The volume per atom of HgSe (zinc blende) and the biaxial strain in the plane normal to [001] needed to hit the target

My goal was a volume per atom of 28.01 Å³ for HgSe (zinc blende), within 0.06 Å³, by adjusting the biaxial strain in the plane normal to [001]. I did the calculations in the unnamed plane-wave code at the PBEsol level. Runs are possible only at -4.62, 0, +2.04 and +2.82 %.

At +2.82 %, the first result was 29.15 Å³. The last result was too high, and since stretching a crystal usually gives it more volume, 0 % was the sensible next setting. That run gave 28.84 Å³. I was heading the right way but hadn't reached the target, so I tried -4.62 % next. The result was 28.01 Å³. This meets the target of 28.01 Å³ within the tolerance, and I ended the search after three runs.